# Finding the biaxial strain in the (010) plane that gives W3MoS8 (Imm2) a chosen effective hole mass

For W3MoS8 (Imm2), we search for the biaxial strain in the (010) plane that brings the effective hole mass to 0.785 mₑ, accepting any result within 0.008 mₑ. All runs use LDA in SIESTA. The structures were not relaxed with the method used for these calculations. They come from an earlier relaxation with r2SCAN+D3(BJ). Runs are available at -3, -2, -1 and 0 % and at no other settings.

A first calculation at 0 % returns 0.693 mₑ.

With the starting setting at the edge of what is available and its result below the target, the search can only proceed in one direction. It moves to −2 %, where the calculation returns 0.787 mₑ.

That is within the tolerance, and the search stops here, after two runs in total.

By interpolation, the setting for exactly 0.785 mₑ lies at about −1.96 %.